To find which of 8 crystals of space group P3m1 that contain nitrogen has a density of 5.892 g/cm³ within 0.030 g/cm³, I calculated the density for one candidate at a time with SevenNet-0+D3(BJ) in SevenNet. The mean atomic mass is already known for every candidate, as listed below.

| candidate | mean atomic mass (u) |
|---|---|
| YScInN3 | 48.5 |
| YSc3Al4In4N12 | 40.0 |
| ScAlInN3 | 38.1 |
| YScAlN3 | 33.8 |
| AlGa5N6 | 38.3 |
| YScGaN3 | 40.9 |
| In5BP2N4 | 58.6 |
| Ga3InN4 | 47.5 |

Among crystals of space group P3m1 that contain nitrogen, a higher mean atomic mass has mostly gone together with a higher density in earlier results, and we can use that to pick candidates. The calculation for Ga3InN4, the first candidate, gives 6.299 g/cm³. To bring the value down, the next candidate needs a lower mean atomic mass. That is YSc3Al4In4N12, with 40.0 u, which gives 5.982 g/cm³. A straight line through the last two results puts the target at a mean atomic mass of about 37.9 u. Of the remaining candidates, ScAlInN3 comes nearest (38.1 u), and it gives 5.875 g/cm³. So this crystal is the one, found after three runs.